Crystals that contain aluminium: locating a crystal with a prescribed effective electron mass

From 15 crystals that contain aluminium, a crystal with an effective electron mass of 0.15 mₑ, within 0.03 mₑ, was sought. Each candidate was calculated individually with MS2 in GPAW.

Earlier calculations had given the band gap of every candidate. These values are collected in the following table.

| candidate | structure | band gap (eV) |
|---|---|---|
| Al2AsP | R3m | 1.744 |
| ScAlN2 | P-4m2 | 2.354 |
| YAlO3 | R-3c | 5.505 |
| AlIn2AsP2 | P3m1 | 1.094 |
| Al4SeCN2 | I-42m | 0.682 |
| Al4SeC2S | I-4 | 1.771 |
| AlGaAg2S4 | I-4 | 1.800 |
| ScAl2InN4 | P4mm | 0.918 |
| TaAlPt | half-Heusler | 0.577 |
| Y2ScAlO6 | P-6m2 | 3.547 |
| GaAlP2 | P3m1 | 1.961 |
| Al3SbAs2 | I-4m2 | 1.500 |
| SrAlGeH | P3m1 | 0.934 |
| Al2GaAs3 | P3m1 | 1.568 |
| AlIn2P3 | I-4m2 | 1.798 |

Earlier results for crystals that contain aluminium showed that those with a larger band gap mostly had a larger effective electron mass. This guided the choice of candidates.

1. The initial candidate, Al2AsP, gave an effective electron mass of 0.33 mₑ.
2. As the last result was too high, the search moved to a smaller band gap and took ScAl2InN4 (0.918 eV), giving 0.33 mₑ.
3. The next candidate, TaAlPt, was chosen for its smaller band gap of 0.577 eV, because the previous value was too high. It gave 0.14 mₑ.

This value agreed with the target of 0.15 mₑ within the tolerance, and the crystal was taken as the one sought.